Which of these 11 crystals of space group P3m1 that contain oxygen reaches a minimum direct gap of 0.643 eV within 0.100 eV? Running them in turn with PBE in VASP 6.6.1.

Earlier calculations give the formation energy of each candidate. They are listed below.

| candidate | formation energy (eV/atom) |
|---|---|
| Zn3GeO4 | −1.225 |
| Ti3SnO8 | −2.601 |
| ZrHfGeO6 | −2.582 |
| Zn5CdO6 | −1.341 |
| La3YO6 | −3.450 |
| La2LuAlO6 | −3.056 |
| MgZn4GeO6 | −1.500 |
| MgSn5O6 | −1.217 |
| LaLuSO2 | −2.778 |
| CaZnCd2O4 | −1.532 |
| LuAlO3 | −3.124 |

We pick using a trend seen before in crystals of space group P3m1 that contain oxygen. Those with a higher formation energy mostly have a smaller minimum direct gap. The trend is not assumed beyond crystals of space group P3m1 that contain oxygen. Started with LaLuSO2. Got 2.770 eV. Over target, so higher formation energy next. Candidate Zn5CdO6, formation energy −1.341 eV/atom. Result: 0.217 eV. From the last two results, a straight line points to a formation energy of about −1.581 eV/atom. Ran CaZnCd2O4 (−1.532 eV/atom): 0.632 eV. This crystal is the one we wanted. Search done after three runs.